The following question is considered: at which strain along [0001] under uniaxial stress is a maximum zone-centre phonon frequency without LO shift of 813.4 cm⁻¹ obtained for Al3InN4 (P3m1), within 0.9 cm⁻¹? It is answered by calculations with PET-OMat-S in UPET. The settings open to calculation are restricted to -3.6, -2.4, -1.2 and 0 %.

A first calculation is made at 0 %, giving 800.0 cm⁻¹.

The first run was made at the outermost setting available, and the value it gave lies below the target. Only settings on one side therefore remain, and the next run is made at -2.4 %, which gives 813.1 cm⁻¹.

This is within the tolerance, and the search ends.